Finding a crystal of the required volume per atom among crystals of space group P2/m

The question is which of 11 crystals of space group P2/m has a volume per atom of 14.4 Å³, to within 0.6 Å³. The volume per atom is calculated for one candidate at a time with r2SCAN in VASP.

The mean atomic mass is available for all the candidates, as follows.

| candidate | mean atomic mass (u) |
|---|---|
| ZrMo3N4 | 54.4 |
| ZrPdTe2S2 | 86.2 |
| Hf2TiNbN4 | 69.2 |
| HfMo3N4 | 65.3 |
| SiGe3O8 | 31.2 |
| YSc2N3 | 36.8 |
| TiMo3N4 | 49.0 |
| InCu7O4 | 52.0 |
| Ge2Sn4Te3Se3 | 103.3 |
| Ag4OF | 77.7 |
| Nb2NiPt | 109.9 |

As a guide: in earlier results for crystals of space group P2/m, a higher mean atomic mass usually came with a larger volume per atom.

1. Starting with HfMo3N4: 10.4 Å³.
2. As the result is below the target, the next candidate should have a higher mean atomic mass. Ag4OF, at 77.7 u, comes out at 14.5 Å³.

This crystal meets the target of 14.4 Å³, so no further candidates need checking.